Finding the biaxial strain in the (110) plane that gives InAg (P4/mmm) a wanted volume per atom

The task: find the biaxial strain in the (110) plane at which InAg (P4/mmm) has a volume per atom of 20.85 Å³, to within 0.03 Å³. Each run is an r2SCAN calculation in GPAW. Only the settings 0, +1, +2 and +3 % are available for runs.

At +1 %, the first result is 20.55 Å³.

The current value is too low. Since stretching a crystal usually gives it more volume, we choose +3 %, and the result is 20.84 Å³. The result is within the tolerance, so no more runs are needed. The search took two runs.